At what pressure does CrSi2 (P6_222) attain a volume per atom of 11.354 Å³, to within 0.010 Å³? Calculations with PBEsol in Quantum ESPRESSO are used to answer this. Calculations are available only at the following settings: 0, 1.5, 3 and 4.5 GPa.

Starting at 0 GPa, one obtains 11.588 Å³. The result up to this point is too high. Given that pressure lowers the volume per atom, the setting 3 GPa is examined next. It gives 11.428 Å³. The last two results, joined by a straight line, point to about 4.4 GPa. Calculation at the nearest available setting, 4.5 GPa, returns 11.350 Å³. With this result inside the tolerance, the search is complete after three runs.